## Tuning the band gap of Se (P3_221) by shear strain between [1-100] and [0001]

Calculations with PBE+D3(BJ) in Quantum ESPRESSO are used to find a suitable shear strain between [1-100] and [0001] for Se (P3_221). The target is a band gap of 0.38 eV. The tolerance is 0.01 eV. Runs are possible only at the following settings: 0, +2.25, +4.5 and +6.75 %.

The starting setting is +6.75 %. The calculated value there is 0.35 eV. With +2.25 %, the second run gives 0.42 eV. It is chosen because the first run, made at the end of the range, gave a value that is too low. Only one side of the range was left to search. A straight line through the last two runs reaches the target at about +4.8 %. The nearest available setting is +4.5 %. The run at +4.5 % gives 0.38 eV. This meets the tolerance. The workflow ends the search.